## Screening crystals that contain silicon for a chosen value of effective electron mass

We search 11 crystals that contain silicon for an effective electron mass of 0.36 mₑ, within 0.02 mₑ, calculating one candidate at a time with WC in GPAW. Before these calculations, the structures were relaxed with PBEsol, which is not the method used for the values themselves.

Each candidate has already had its band gap calculated, and these earlier results are summarised below.

```
candidate,band gap (eV)
Si4GeSnN8 (Pm),2.8
V4Co4Si3Ge (P-43m),0.6
SiO2 (Ima2),5.8
Si9Ge2Sn (Cm),0.3
Si3SnSe8 (P-4),1.6
Li4Ti2SiPbO10 (P-4m2),1.9
HfSiGePbO8 (Imm2),0.8
Si3Ge3N8 (C2),3.0
Si2SnPbO8 (Imm2),1.0
ZrSiC2 (P3m1),0.6
Si2P2O (Cmc2_1),1.2
```

For crystals that contain silicon, earlier results indicate that the band gap and the effective electron mass mostly rise together, with a larger band gap going with a larger effective electron mass. We let this guide the search.

The search starts with Si4GeSnN8, for which the result is 0.46 mₑ. Since the result is above the target, we turn to a crystal with a smaller band gap, namely Li4Ti2SiPbO10 (1.9 eV). It gives 1.98 mₑ. The result for Li4Ti2SiPbO10 moved away from the target, against the rule of thumb, so the band gap is not all that counts. The search continues nonetheless. Since the result is above the target, we turn to a crystal with a smaller band gap, namely Si9Ge2Sn (0.3 eV). It gives 0.26 mₑ. As this falls short, the next choice is V4Co4Si3Ge, whose band gap of 0.6 eV is larger, and its result is 0.36 mₑ. The search is thus finished after four runs, since this crystal is the one we set out to find.